The task is to find the biaxial strain in the (001) plane at which AgMo (P4/mmm) has a density of 10.639 g/cm³, to within 0.020 g/cm³. Each run uses PBEsol in the unnamed plane-wave code. Runs can only be done at -1.2, 0, +1.2 and +2.4 %. Nothing in between is available.

The first run, at 0 %, gives 10.770 g/cm³. The value so far is too high. Since stretching a crystal usually lowers its density, the next run moves to +1.2 %, which gives 10.650 g/cm³. This lies within the tolerance, and the search ends.